Matching a wanted band gap among crystals of space group Cmcm

This report tracks a search among 13 crystals of space group Cmcm for a band gap of 2.86 eV within 0.20 eV, using HSE06@PBE in GPAW, one candidate per run. The structures used here had been relaxed with PBEsol. The mean atomic mass of each candidate is already known:

| candidate | mean atomic mass (u) |
|---|---|
| TlAg2I3 | 133.47 |
| Rb2AgSb | 100.14 |
| La3NbO7 | 56.51 |
| PbZrO3 | 69.28 |
| NaBF4 | 18.30 |
| CdAgAsO4 | 51.31 |
| SrLi2Nb2O7 | 33.28 |
| NaBCl4 | 29.27 |
| CsAg2I3 | 121.56 |
| NaBBr4 | 58.90 |
| CsAuO2 | 90.47 |
| SrZrO3 | 45.37 |
| KAg2I3 | 105.92 |

The choice is guided by earlier results for crystals of space group Cmcm: there, a higher mean atomic mass mostly means a smaller band gap.

The first calculation, for NaBF4, gives 10.34 eV.

This is too high, so next is a crystal with a higher mean atomic mass: TlAg2I3, with 133.47 u. It gives 2.94 eV.

That matches the target of 2.86 eV, so this crystal is the one sought. The search ends after two runs.